Looking for the biaxial strain in the (0001) plane that puts the band gap of AlBN2 (P3m1) at 3.87 eV to within 0.03 eV, using PBEsol calculations in VASP 6.6.1. The available settings are limited to -2, -1, 0, +1 and +2 %, and the answer must be sought among these.

Run 1 at -2 % gives 3.71 eV.

Since the first run already used an extreme setting and its value was too low, the search can only move one way. -1 % is next and gives 3.88 eV.

This falls within the tolerance of the target, and the search ends after two runs.